Selecting from crystals of the NiAs type by mean nearest-neighbour distance

This search goes through 10 crystals of the NiAs type to find one with a mean nearest-neighbour distance of 2.2902 Å within 0.0200 Å. The calculations use rev-vdW-DF2 in CP2K 2026.2, one crystal at a time.

The mean atomic mass of each candidate is already known and is listed in the following table.

```
candidate  mean atomic mass (u)
ZnS                        48.7
PdPb                      156.8
PtBi                      202.0
NbN                        53.5
GaSe                       74.3
AlRu                       64.0
PbS                       119.6
AlRh                       64.9
ZnSe                       72.2
HfN                        96.2
```

Among crystals of the NiAs type, a higher mean atomic mass has mostly gone together with a larger mean nearest-neighbour distance in earlier results. The search uses this as a guide.

We start with PtBi, which gives 2.8551 Å. This is too high, so a crystal with a lower mean atomic mass is next: HfN, whose mean atomic mass is 96.2 u. It gives 2.2876 Å. Since this is within the tolerance of the target, no further crystals need to be examined.